A target mean nearest-neighbour distance among crystals that contain cobalt

Question: which of 14 crystals that contain cobalt has a mean nearest-neighbour distance of 2.42 Å, within 0.01 Å? We calculate the mean nearest-neighbour distance with SevenNet-0 in SevenNet, one candidate at a time.

The mean atomic mass is known for all candidates. Here it is:

```
candidate,structure,mean atomic mass (u)
Co3Ir5Mo8,Fmm2,119.1
AlCoAu,P3m1,94.3
GdCo5,P6/mmm,75.3
Co3Pt2Si3Ge2,P3m1,79.6
Fe2Co3Ni3,Pmmm,58.1
Fe2CoNi3Pd2,C2/m,69.9
Co2Cu4PtRu,P4mm,83.5
Al2CoCu,Heusler,44.1
Co2CuS4,spinel,44.2
Fe2CoNiB2,Cm,41.8
Co2NiRuSi4,R-3m,48.7
Co2NiRu2Si10,R3m,44.0
Co3NiSi4,R3,43.5
Fe2Co,Fmmm,56.9
```

For crystals that contain cobalt, earlier results point one way: a higher mean atomic mass mostly comes with a larger mean nearest-neighbour distance. The choice of candidate follows this.

First candidate: Fe2CoNi3Pd2. Its mean nearest-neighbour distance comes out at 2.54 Å. Too high, so we go to a lower mean atomic mass: Co2NiRuSi4 (48.7 u), which gives 2.42 Å. That fits, so the search stops with this crystal after two runs.